Which of these 9 crystals that contain cobalt has a Young's modulus of 60.46 GPa, within 6.00 GPa? We find out by running MACE-MPA-0 in MACE 0.3.16 on one candidate at a time.

Earlier calculations already give the volume per atom of each candidate, so we list them here.

| candidate | structure | volume per atom (Å³) |
|---|---|---|
| HfCo2Cu | P3m1 | 13.91 |
| CoNiSnS4 | Cm | 18.62 |
| CoNi2SiGe5 | Imm2 | 15.33 |
| Co2NiPt | Cmmm | 12.39 |
| CoCuPt | I4mm | 13.11 |
| Fe2CoNi | I-4m2 | 11.48 |
| Ti3Co3Si2Ge | P-62m | 13.28 |
| CoCu | I4_1/amd | 11.46 |
| CaCoNiP2 | I-4m2 | 14.13 |

If we look at earlier results for crystals that contain cobalt, a larger volume per atom mostly comes with a lower Young's modulus. We choose the next candidate with that in mind.

1. Our first calculation, for Fe2CoNi, gives a Young's modulus of 112.88 GPa.
2. The result is above the target, so we go for a larger volume per atom. With CoCuPt, at 13.11 Å³, we get 203.96 GPa.
3. Here CoCuPt pulls us away from the target, contrary to what volume per atom suggests. So volume per atom is not all that matters, and we continue. Since we're above the target, we try CoNiSnS4, with its larger volume per atom of 18.62 Å³. It gives 60.32 GPa.

With 60.32 GPa, CoNiSnS4 meets the target of 60.46 GPa, and we stop.